Finding a crystal with a given minimum direct gap among crystals of three elements

This page records a search among 12 crystals of three elements for a minimum direct gap of 1.22 eV, with a tolerance of 0.10 eV. Each candidate is calculated in turn with PBEsol in Quantum ESPRESSO. The geometries used here come from an earlier relaxation with LDA.

We already have the mean atomic mass for all the candidates. It is given in the table below.

```
candidate	mean atomic mass (u)
Mg5SeS4 (I4/mmm)	33
Ba2PCl (R-3m)	85
ZnCd3S4 (P-43m)	66
AlAgO2 (R-3m)	42
Si4GeC5 (R3m)	25
Sr2FeI6 (Fm-3m)	110
Al3As2P (Imm2)	44
ZrGeO3 (cubic perovskite)	42
CaZrO3 (P3m1)	36
Si2GeN4 (P2_1/m)	26
HfSnO4 (Cmmm)	60
Si2GeN4 (R3m)	26
```

In earlier work on crystals of three elements, the minimum direct gap has generally been smaller where the mean atomic mass is higher, so we pick candidates with that in mind.

The search begins with Ba2PCl, giving 0.91 eV. The result is too low. Choosing a lower mean atomic mass, we take ZnCd3S4, whose mean atomic mass is 66 u, and get 1.25 eV. This is the crystal in question, found after two runs.